We searched for the strain along [010] under uniaxial stress that brought the volume per atom of Al5Cu4Ag (C2/m) to 14.596 Å³, to within 0.010 Å³, using r2SCAN calculations in VASP. Only a fixed set of settings was available for the simulations: 0, +1.2, +2.4 and +3.6 %.

The initial run was made at 0 % and gave 14.461 Å³. With the current value too low, the search drew on a basic fact: stretching a crystal usually gives it more volume. Following it, the next run was made at +2.4 % and gave 14.598 Å³. With that, the target of 14.596 Å³ was met, and the search stopped. The runs, interpolated, placed exactly 14.596 Å³ near +2.36 %.